The goal is the pressure that brings the minimum direct gap of ZnO (wurtzite) to 2.756 eV, within 0.020 eV. We calculate with HSE06@PBE in GPAW 26.7.0. The crystal structures come from an earlier relaxation with PBE. The data set contains runs at 0, 5, 10 and 20 GPa only.

Starting at 0 GPa, the calculation gives 2.449 eV. The search opens at the extreme setting, and the result falls short of the target. Settings on one side are all that is left, and the next run, at 5 GPa, yields 2.543 eV. A straight line through the last two runs reaches the target at about 16.3 GPa. The nearest available setting is 20 GPa, which gives 2.753 eV. This lies within the tolerance, so the search stops.

This table collects the runs described so far and keeps their order of execution.

```
pressure (GPa)  minimum direct gap (eV)
0                                 2.449
5                                 2.543
20                                2.753
```